The search covers 12 crystals that contain silicon, looking for one with a Young's modulus of 100 GPa, within 7 GPa. Each candidate is calculated separately with PET-MAD-S 1.6 in UPET 0.3.1.

From earlier calculations, the volume per atom of each candidate is already known:

| candidate | volume per atom (Å³) |
|---|---|
| Zr4SiGe7 (Cm) | 18.2 |
| Ti4Si3Ge (P2/m) | 14.9 |
| Li2HgSiTeSe3 (Cm) | 25.6 |
| Cs2SiS4 (C2/m) | 32.2 |
| Si3Ge (P3m1) | 20.8 |
| Pd2Si (Pnnm) | 14.8 |
| MoSiC2 (P-4m2) | 11.7 |
| HfSiS (P4/nmm) | 16.6 |
| Ti2Ta2NbVSi12 (C2) | 13.9 |
| Si5Ge3Sn2 (Imm2) | 23.6 |
| ZrTaSi2 (R-3m) | 17.9 |
| SiGe5 (P-3m1) | 22.4 |

A pattern from earlier results for crystals that contain silicon helps here: those whose volume per atom is larger mostly have a Young's modulus that is lower. We begin with Zr4SiGe7. Its Young's modulus comes out as 173 GPa. That is too high, so the next candidate should have a larger volume per atom: Si5Ge3Sn2, at 23.6 Å³. It gives 100 GPa. This is the crystal the search was looking for, found after two runs.